Crystals of space group R3m screened for a target minimum optical phonon frequency

Out of 8 crystals of space group R3m, one with a minimum optical phonon frequency of 66.0 cm⁻¹ is wanted, within 2.0 cm⁻¹. The minimum optical phonon frequency of each candidate is calculated separately, with PBEsol in GPAW 26.7.0.

The table below lists the volume per atom of every candidate, taken from earlier calculations.

```
candidate	volume per atom (Å³)
CdSnBiP	30.48
Mg2SbCl	25.09
CdHgSeS	26.78
MgCdSe2	27.06
Al2SbAs	25.98
VGe2Sb	19.16
Mg2AsCl	25.86
Si3Ge	20.77
```

The selection is guided by a trend seen in earlier results for crystals of space group R3m: a larger volume per atom mostly comes with a lower minimum optical phonon frequency.

A first calculation for MgCdSe2 gives a minimum optical phonon frequency of 41.7 cm⁻¹. This is too low, so the next candidate has a smaller volume per atom: Mg2SbCl, whose volume per atom is 25.09 Å³. It gives 59.0 cm⁻¹. The result is below the target. We therefore move to a crystal with a smaller volume per atom, namely Si3Ge (20.77 Å³), which gives 89.4 cm⁻¹. The search stops here. Based on the results collected and the rule used for the search, the crystal we are looking for should have a volume per atom between 20.77 Å³ and 25.09 Å³, but no candidate that has not yet been tried lies in that interval. The nearest value found was 59.0 cm⁻¹, for Mg2SbCl.